### Which isotropic strain gives CdF2 (fluorite) the volume per atom we want?

For CdF2 (fluorite), the aim is a volume per atom of 13.98 Å³, within 0.08 Å³. The question is what isotropic strain gets there, and PBE calculations in the unnamed plane-wave code answer it. Not every setting is open to calculation. Runs can be carried out at -3, -1.5, -1, -0.5, 0, +0.5, +1, +1.5, +2.5 and +3 % only.

Starting at 0 %, the calculation gives 13.73 Å³. The result so far is too low, and physics points the way: a stretched lattice has more volume per atom. Moving accordingly to +1.5 % gives 14.35 Å³. The last two points, joined by a straight line, suggest about +0.60 %. Taking the nearest setting, +0.5 %, the result is 13.93 Å³. That is within the tolerance, so the search ends after three runs.